Target: a formation energy of -0.734 eV/atom, within 0.040 eV/atom, among 14 crystals that contain indium. Each candidate is calculated separately with r2SCAN in the unnamed code. Earlier calculations give the following values of the mean nearest-neighbour distance for the candidates.

```
candidate         structure  mean nearest-neighbour distance (Å)
In4AuPd              P4/mmm                                 2.79
InAu2Pd                P3m1                                 2.77
Ga2In3P5               Imm2                                 2.42
Ga5InN6                  R3                                 1.96
Sc3Al3Ga2In3BN12         P3                                 1.91
Ga3InO6                 R-3                                 1.95
InAuTe2                 R3m                                 2.75
InSe              rock salt                                 2.93
ScAlInN3              P-3m1                                 2.18
In3Au12Sb              Fmm2                                 2.89
GaIn4N5                R-3m                                 2.27
CsInMoS4              F-43m                                 2.66
In4Cu4TeSe3S4            P1                                 2.39
AlGa2InSb4             P3m1                                 2.68
```

In earlier results for crystals that contain indium, mean nearest-neighbour distance and formation energy mostly rise together, with a larger mean nearest-neighbour distance corresponding to a higher formation energy. Candidates are chosen accordingly. The search begins with Ga3InO6, for which the calculated formation energy is -1.975 eV/atom. Below target, so the next choice is InAu2Pd, with a larger mean nearest-neighbour distance of 2.77 Å. It yields -0.135 eV/atom. From the last two results, a linear estimate places the target at a mean nearest-neighbour distance of about 2.50 Å. The candidate nearest to this is Ga2In3P5, with a mean nearest-neighbour distance of 2.42 Å. It gives -0.417 eV/atom. A straight line through the last two results puts the target at a mean nearest-neighbour distance of about 2.03 Å. Of the remaining candidates, Ga5InN6 comes nearest (1.96 Å). It gives -0.535 eV/atom. The closest result was that of Ga5InN6, -0.535 eV/atom. By the computed values and the search rule, the wanted mean nearest-neighbour distance lies between 1.95 Å and 1.96 Å. The list of untried candidates contains none in this range, and the search ends here without a match.